Take BiBr3 (P6_322). We change its biaxial strain in the (0001) plane until the effective hole mass is 1.65 mₑ, within 0.02 mₑ. The calculations are r2SCAN+D3(BJ), done in GPAW 26.7.0. The catch is that runs exist for -4.5, -3, -1.5 and 0 % and for nothing in between.

First try: 0 %. That gives 2.12 mₑ. With the extreme setting yielding an excessive value in the first run, the remaining candidates all lie on a single side. The subsequent calculation at −3 % returns 1.79 mₑ. Use the last two points for a linear estimate. That gives about −4.3 %. The available setting nearest to it is −4.5 %, with 1.66 mₑ. This is close enough to 1.65 mₑ. We are done, after three runs.

Below is the full list of runs. Each row is one run, in the order it was made.

| strain (%) | hole mass (mₑ) |
|---|---|
| 0 | 2.12 |
| −3 | 1.79 |
| −4.5 | 1.66 |